## Finding the pressure that gives ScInO3 (P6_3/mmc) the band gap I want

The question is at which pressure the band gap of ScInO3 (P6_3/mmc) reaches 2.13 eV, within 0.01 eV, and PBEsol calculations in GPAW are used to find it. Keep in mind that the available settings are limited to 0, 1.5, 3, 4.5 and 6 GPa.

A first calculation at 0 GPa comes out at 2.06 eV. The first run used the setting at the very end of the range, and its result was too low, so the search continued with the settings on the only side left, beginning with 1.5 GPa. It gave 2.09 eV.

Drawing a straight line through the two most recent points puts the target near 3.5 GPa, so the next run is at 3 GPa, the closest setting available, and it yields 2.13 eV. That meets the target within the tolerance, so we can stop here.